**Finding the biaxial strain in its plane that gives ZrHf4Se10 (single layer) a chosen mean nearest-neighbour distance**

Our target is a mean nearest-neighbour distance of 2.686 Å for ZrHf4Se10 (single layer), with a tolerance of 0.002 Å. The setting we vary is the biaxial strain in its plane, and each run uses r2SCAN in VASP 6.6.1. Calculations are available only at the following settings: 0, +1.2, +2.4 and +4.8 %.

The search begins with a run at 0 %, which gives 2.670 Å. So far the result is too low, and stretching a crystal usually moves its atoms apart. The search therefore moves to +2.4 %, on the side that corrects this, and obtains 2.690 Å. The target lies between the results at 0 % and +2.4 %, so the next run is at +1.2 %, between the two. It gives 2.680 Å. At this point the search has run out of settings to try. The results for +1.2 % and +2.4 %, which sit next to each other, lie on either side of 2.686 Å, but both fall outside the tolerance. We report +2.4 % as the closest, with 2.690 Å, and note that linear interpolation would place the target near +1.9 %.

The table below lists every run described above, in the order in which it was made.

```
strain (%)  mean nearest-neighbour distance (Å)
0                                         2.670
2.4                                       2.690
1.2                                       2.680
```